Among 8 bromine-doped crystals that contain chlorine, the aim was to find one with a gap between filled and empty levels of 3.87 eV within 0.10 eV. The gap between filled and empty levels was calculated for one candidate at a time with PBEsol in Quantum ESPRESSO. The table below gives the distance to the site's neighbours for each candidate, as obtained in previous calculations.

| candidate | crystal structure | defect | mean distance to neighbours (Å) |
|---|---|---|---|
| MgZn3Cl8 | P1 | Br-doped, cell of 24 atoms | 2.3981 |
| RbK2Cl3 | I4/mmm | Br-doped, cell of 30 atoms | 3.2551 |
| ZrNCl | – | Br-doped, sheet, cell of 24 atoms | 2.7413 |
| TlCl | Cmcm | Br-doped, cell of 24 atoms | 3.2016 |
| NaCl | rock salt | Br-doped, cell of 54 atoms | 2.8824 |
| Cs2TiCl6 | Fm-3m | Br-doped, cell of 36 atoms | 2.5196 |
| SrCl2 | Pnnm | Br-doped, cell of 24 atoms | 3.0011 |
| CdCl2 | – | Br-doped, sheet, cell of 36 atoms | 2.7500 |

For bromine-doped crystals that contain chlorine, previous results indicated that a larger distance to the site's neighbours was mostly accompanied by a larger gap between filled and empty levels. This trend was used to choose the next candidate.

For Br-doped NaCl, the first crystal calculated, the result was 4.84 eV. Since the value exceeded the target, the next candidate had a smaller distance to the site's neighbours. This was Br-doped ZrNCl (2.7413 Å), which gave 1.79 eV. From the last two results, a straight line indicated a distance to the site's neighbours of about 2.8375 Å. Of the crystals not yet calculated, Br-doped CdCl2 (2.7500 Å) was closest and gave 3.88 eV. This crystal met the requirement, and the search ended after three runs.